**Locating the share of Hf replaced by Zr at which HfWN2 (P-6) reaches a target volume per atom**

The aim is to find the share of Hf replaced by Zr that brings the volume per atom of HfWN2 (P-6) to 11.56 Å³, within 0.01 Å³. We answer this with PET-MAD-S 1.6 in UPET. The available settings are limited to 0, 33.3, 66.7 and 100 %.

Our starting point is 100 %, with a result of 11.77 Å³.

Since the first run starts from the edge of the range and gives too high a value, the search can only move one way. The run with 33.3 % follows and gives 11.64 Å³.

The value moves toward the target but does not reach it. We go further, to 0 %, and obtain 11.55 Å³.

This lies within the tolerance of the target, and the search ends here.